Matching a required effective hole mass within a set of crystals of space group C2/m

Using PBEsol in VASP 6.6.1, the effective hole mass is calculated for one candidate after another, in order to find which of 10 crystals of space group C2/m reaches 0.52 mₑ within 0.09 mₑ. The table below lists the band gap of each candidate, as obtained in earlier calculations.

| candidate | band gap (eV) |
|---|---|
| Sc2Al2GaN5 | 1.2 |
| LaLuO3 | 3.8 |
| K2NaN9 | 4.3 |
| Sc5Al3N8 | 0.4 |
| Ba2Nb2O7 | 4.3 |
| Ba2CuAg3O4 | 1.7 |
| Rb2MoO4 | 4.4 |
| Sc3BiN4 | 0.6 |
| Si3CO8 | 3.1 |
| Sc2AlGaInN5 | 0.9 |

Earlier results for crystals of space group C2/m show that those with a larger band gap mostly have a larger effective hole mass. This guides the choice of candidates. The search begins with LaLuO3. Its effective hole mass is calculated to be 2.13 mₑ. To lower the result, the search moves to a smaller band gap: Ba2CuAg3O4, with 1.7 eV, gives 0.70 mₑ. The last two results suggest, by a linear estimate, a band gap of about 1.4 eV. Sc2Al2GaN5 is closest among those left, at 1.2 eV. It yields 0.48 mₑ. As this agrees with the target value of 0.52 mₑ within the tolerance, this crystal is the one sought.